Finding the pressure that gives BN (P6_3/mmc) a chosen minimum direct gap

The aim here is to find the pressure at which the minimum direct gap of BN (P6_3/mmc) reaches 3.161 eV, to within 0.020 eV. This was done with calculations using rev-vdW-DF2 in VASP. Only a fixed set of settings was available for the calculations, namely 0, 1, 2 and 4 GPa, so the answer has to be one of these.

At 0 GPa, the first calculation gives 3.521 eV. The first run used the setting at one end of the available range, and the value it gave was too high. This meant that only the settings on one side of it were left to try, so the next run used 1 GPa, which gave 3.405 eV.

A linear estimate from the last two runs puts the target at roughly 3.1 GPa, so the next run was at 4 GPa, the closest setting available. It gives 3.171 eV. This is close enough to 3.161 eV to meet the tolerance, and so the search ended.